**The number of layers at which SnS2 (P6_3mc) reaches a target band gap**

At which number of layers does the band gap of SnS2 (P6_3mc) come to 1.452 eV, within 0.020 eV? Calculations with PBE+D3(BJ), run in GPAW, are used to find out. The settings open to calculation are limited to 1, 2, 3 and 4 layers.

The initial calculation, at 4 layers, returns 1.279 eV. With the first result too low at an end of the range, only one side of the settings was left to try. Setting 2 layers came next and yielded 1.463 eV. This lies within the tolerance, so the search ends here.